Screening crystals of space group C2/m by their formation energy

Which of these 8 crystals of space group C2/m has a formation energy of -0.77 eV/atom, within 0.07 eV/atom? The formation energy is calculated for one candidate at a time with r2SCAN in VASP.

We have the mean nearest-neighbour distance for all candidates from earlier calculations. They are listed here.

\begin{tabular}{lr}
\hline
candidate & mean nearest-neighbour distance (Å) \\
\hline
CaHfPd4P4 & 2.392 \\
NaSb2 & 2.966 \\
KSb2 & 3.117 \\
Y2Al3InN6 & 2.151 \\
Mg2GeSnO6 & 1.980 \\
Mg2As2O7 & 1.752 \\
Ni2Cu5 & 2.487 \\
RbSb2 & 3.177 \\
\hline
\end{tabular}

For crystals of space group C2/m, the mean nearest-neighbour distance and the formation energy have mostly risen together in earlier results. So we pick candidates with that in mind. We start with NaSb2 and get -0.26 eV/atom. The result is too high. We move to Ni2Cu5, whose mean nearest-neighbour distance is smaller at 2.487 Å, and get 0.03 eV/atom. Ni2Cu5 went the wrong way, which shows that the mean nearest-neighbour distance alone does not settle it. Since the result is too high, we turn to Y2Al3InN6, which has a smaller mean nearest-neighbour distance (2.151 Å). It gives -1.20 eV/atom. The linear estimate is a mean nearest-neighbour distance of about 2.268 Å. CaHfPd4P4, whose mean nearest-neighbour distance is 2.392 Å, comes nearest and gives -0.78 eV/atom. This crystal meets the target, and we stop.